## Setting the density of In2Au (antifluorite) by varying the pressure

The pressure at which the density of In2Au (antifluorite) reaches 10.664 g/cm³, within 0.050 g/cm³, is sought by calculations with PBEsol in ABINIT. Calculations are available for 0, 2, 4 and 8 GPa only.

At 0 GPa, the first run yields 10.136 g/cm³. It is known that pressure raises the density. As the current value is too low, 2 GPa is run next and gives 10.411 g/cm³.

Linear estimation from the last two results gives about 3.8 GPa. At 4 GPa, the nearest setting available, 10.651 g/cm³ is obtained. The target is thus met within the tolerance after three runs.